Among 8 crystals that contain aluminium, one with a minimum direct gap of 2.565 eV (tolerance 0.090 eV) is sought. Each candidate is calculated in turn with HSEsol in VASP. Structures: relaxed with PBE before these calculations.

The mean atomic mass, already known, is listed for each candidate:

| candidate | structure | mean atomic mass (u) |
|---|---|---|
| Al2SbP | P3m1 | 51.67 |
| AlGa3O6 | R3 | 33.21 |
| GaAlSb2 | P-4m2 | 85.06 |
| YScAlN3 | P3m1 | 33.81 |
| SrTiAl2O6 | R32 | 28.54 |
| Al2SbP | R3m | 51.67 |
| Al5InSb6 | P31m | 81.69 |
| AlInP2 | P-4m2 | 50.94 |

Among crystals that contain aluminium, a higher mean atomic mass has mostly gone with a smaller minimum direct gap in earlier results, and the choice follows this.

1. AlInP2 comes first and yields 2.333 eV.
2. Too low. Next is YScAlN3, whose mean atomic mass is lower (33.81 u). Result: 2.605 eV.

This matches 2.565 eV within the tolerance, so this crystal is the one looked for.